At which biaxial strain in the (11-20) plane does the mean nearest-neighbour distance of WMoN2 (R3) come to 2.182 Å, within 0.002 Å? This is answered by MACE-MPA-0 calculations carried out in MACE. The settings available for runs are limited to -1.2, 0, +1.2 and +2.4 %.

The first run, at 0 %, gives 2.171 Å.

It is known that stretching a crystal usually moves its atoms apart. With the current value too low, +2.4 % was therefore chosen next, and 2.191 Å was obtained.

A straight line through the last two runs reaches the target at about +1.3 %. The nearest available setting is +1.2 %, which gives 2.181 Å.

This result lies within the tolerance of the target value, so no further runs were made.